This record follows a search for the pressure that brings the density of HfO2 (rutile) to 9.28 g/cm³, within 0.02 g/cm³. All runs used MACE-MPA-0+D3(BJ) in MACE 0.3.16. Results can be looked up for the settings 0, 3, 6 and 12 GPa, but not for any intermediate setting.

The search begins with a run at 12 GPa. The result is 9.74 g/cm³. Given that the value is too high and that pressure raises the density, the appropriate next setting is 6 GPa. It yields 9.51 g/cm³.

A straight line through the last two runs reaches the target at about 0.0 GPa. The nearest setting available is 0 GPa, which gives 9.27 g/cm³. This is within the tolerance, so the search stops here.